I want to find the share of B replaced by Al at which BP (zinc blende) has a lattice parameter a of 5.372 Å, to within 0.050 Å. The runs use AM05 in SIESTA. Runs are possible only at the following settings: 0, 25, 75 and 100 %.

I start at 100 %, which gives 5.494 Å. The value from the first run, taken at an end of the range, was too high. The settings left to try all lie on the same side of it. Of these, 25 % is next, with a result of 4.810 Å. From the last two runs, a linear estimate gives 87 %. The closest setting available is 75 %, and it gives 5.263 Å. Result: no suitable setting. 75 % and 100 % are adjacent, and the target of 5.372 Å falls between their values, though neither is within the tolerance. Of the two, 75 % is closer, giving 5.263 Å. Linear interpolation suggests the target would be met at about 87 %.